The task here is to find the strain along [111] under uniaxial stress at which YRh3C (Pm-3m) has a volume per atom of 14.060 Å³, allowing 0.010 Å³ either way. The calculations use r2SCAN+D3(BJ) in the unnamed plane-wave code. For this question, I am limited to -1.5, 0, +1.5 and +3 %.

The first run, at 0 %, gives 14.124 Å³.

My result is too high at this point. Since stretching a crystal usually gives it more volume, the next setting should be -1.5 %. It gives 14.055 Å³.

With this I have reached 14.060 Å³ within the tolerance, after two runs in all.